This report covers a search among 9 crystals of space group P3m1 for a band gap of 1.3 eV within 0.1 eV. Each candidate is calculated separately with PBE0 in VASP. All structures were first relaxed with PBE and then used as input.

The known mean atomic mass of each candidate is listed below.

```
candidate  mean atomic mass (u)
ScInN2                    46.95
AlGaInAs3                 72.72
In2PN                     68.66
MgZnCdO3                  41.68
NaGaSeS                   50.94
AlGaInP3                  50.74
GaAlN2                    31.18
MgSnN2                    42.76
AlGaInN3                  42.26
```

Guiding rule, from earlier results for crystals of space group P3m1: the mean atomic mass and the band gap mostly move in opposite directions, so a higher mean atomic mass points to a smaller band gap. Run 1: GaAlN2, 4.7 eV. This is too high, so a crystal with a higher mean atomic mass is next: AlGaInAs3, with 72.72 u. It gives 1.3 eV. The search ends here with this crystal. Total: two runs.